The aim is to find the strain along [001] under uniaxial stress at which HfNb2N3 (I4/mmm) has a mean nearest-neighbour distance of 2.1606 Å, to within 0.0020 Å. The runs use PBEsol in VASP. The settings available for the runs are -2, -1, 0, +1 and +2 %, and no others.

Run one is at 0 %. It gives 2.1719 Å. Because stretching a crystal usually moves its atoms apart and the current value is too high, the next setting to try is -2 %. This yields 2.1472 Å. From the last two runs, a linear estimate points to -0.9 %. Rounding to the nearest available setting, we run at -1 % and obtain 2.1602 Å. The result matches the target within the tolerance, so we stop here.